# GaAl3N4 (P-43m): the pressure that gives a chosen lattice parameter a

For GaAl3N4 (P-43m), the pressure is sought at which the lattice parameter a equals 4.368 Å to within 0.007 Å. The runs use PET-OMat-S in UPET. Calculations can be done at 0, 5, 10 and 20 GPa and at no other setting.

The first run, at 0 GPa, gives 4.438 Å. It is known that pressure usually shortens the lattice parameters. With the current value too high, the search continues at 10 GPa, which yields 4.366 Å.

The result lies close enough to 4.368 Å, so the search stops after two runs. By interpolation between the runs, exactly 4.368 Å corresponds to about 9.72 GPa.